This part searches for a value of the biaxial strain in the plane normal to [111] that brings the volume per atom of InSb (zinc blende) to 33.0 Å³. Results within 0.1 Å³ count as a match. The method is LDA, and the program is the unnamed code. Results can be computed for -2.5, -1.67, -1.25, -0.83, 0, +0.42, +0.83, +1.25, +1.67, +2.08 and +2.5 %, but not for any other setting.

At +1.25 %, the first run gives 34.1 Å³.

So far the result is too high. Since stretching a crystal usually gives it more volume, the next setting should be -1.25 %. The run with -1.25 % gives 33.0 Å³. The result matches 33.0 Å³ within the tolerance. So the search stops after two runs.